Calculations with PBEsol, performed in VASP, are used to locate the share of Ni replaced by Ru at which Ni (fcc) has a density of states near the Fermi level of 1.061 states/eV per atom, within 0.020 states/eV per atom. Within this study, a crystal can be computed at 0, 50, 75 and 100 % only.

Starting at 50 % gives a value of 1.372 states/eV per atom. The result is too high. To learn which way the value moves, a second calculation is made at 0 %, which returns 1.522 states/eV per atom.

The change was in the wrong direction, and the next calculation is placed on the other side, at 75 %. The result is 1.337 states/eV per atom. That moved in the right direction, though not sufficiently. Continuing to 100 % yields 1.063 states/eV per atom. This meets the target within the tolerance, and four runs were needed in all.

The following table summarises each of these runs in turn, from the first to the last.

\begin{tabular}{lr}
\hline
share replaced (\%) & DOS within 0.4 eV of the Fermi level (states/eV per atom) \\
\hline
50 & 1.372 \\
0 & 1.522 \\
75 & 1.337 \\
100 & 1.063 \\
\hline
\end{tabular}